## The strain along [1-100] under uniaxial stress at which AlBP2 (P3m1) reaches a given uniaxial stress

At which strain along [1-100] under uniaxial stress does the uniaxial stress of AlBP2 (P3m1) reach 4.97 GPa, within 0.50 GPa? Calculations with PBEsol in Quantum ESPRESSO answer this. Only a discrete set of settings can be examined here, namely -3, -1.5, +1.5 and +3 %.

At +1.5 %, the starting point, the result is 2.68 GPa. It helps here to recall that more stretching needs more tensile stress. The value obtained so far is too low, so the next run uses +3 %, on the side this indicates, and yields 5.16 GPa.

That is within the tolerance, and the search stops here. Exactly 4.97 GPa would lie, by interpolation between the runs, at about +2.89 %.